### Films that contain oxygen: search by electron affinity

Target: an electron affinity of 5.219 eV ± 0.100 eV, among 12 films that contain oxygen. Each electron affinity is calculated individually with vdW-DF2 in SIESTA 5.4.2. All calculations start from structures relaxed with PBEsol.

The table lists the band gap of each candidate, taken from earlier calculations.

\begin{tabular}{lrrr}
\hline
candidate & crystal structure & film & band gap (eV) \\
\hline
KIO3(010) & P2\_1/m & 6.4 Å & 3.8 \\
Mg2TiSiO6(100) & – & 10 Å, Ti at the surface & 3.0 \\
InGaZnO4(11-20) & R3m & 8.3 Å & 1.5 \\
Mg2SiSnO6(100) & – & 10 Å, Sn at the surface & 2.3 \\
YTaO4(010) & P2/c & 10.8 Å & 4.1 \\
In2Ge2O7(110) & C2/m & 10.5 Å & 1.4 \\
Ba3In2O6(101) & I4/mmm & 4.1 Å & 1.2 \\
CaCdS2O8(010) & Amm2 & 3.5 Å & 3.1 \\
Sc2O3(0001) & R-3c & 9.4 Å & 4.1 \\
Ga2O3(100) & C2/m & 17.9 Å & 2.2 \\
ZnCd2HgO4(11-20) & P3m1 & 8.7 Å & 0.6 \\
Mg5ZnO6(100) & C2/m & 19.0 Å & 3.5 \\
\hline
\end{tabular}

Earlier results for films that contain oxygen show that those with a larger band gap mostly have a smaller electron affinity. This guides the choice of the next candidate.

For Mg2TiSiO6(100), the first candidate, the calculated electron affinity is 3.998 eV.

Below the target, so the search turns to a smaller band gap. InGaZnO4(11-20), at 1.5 eV, yields 4.921 eV.

A straight line through the last two results puts the target at a band gap of about 1.0 eV. Of the remaining candidates, Ba3In2O6(101) comes nearest (1.2 eV) and gives 3.299 eV.

The result for Ba3In2O6(101) moved away from the target, against the rule of thumb, so the band gap is not all that counts. Since the value is too low, we choose ZnCd2HgO4(11-20), whose band gap is smaller at 0.6 eV. The result is 5.218 eV.

This crystal meets the target of 5.219 eV within tolerance, so the search stops.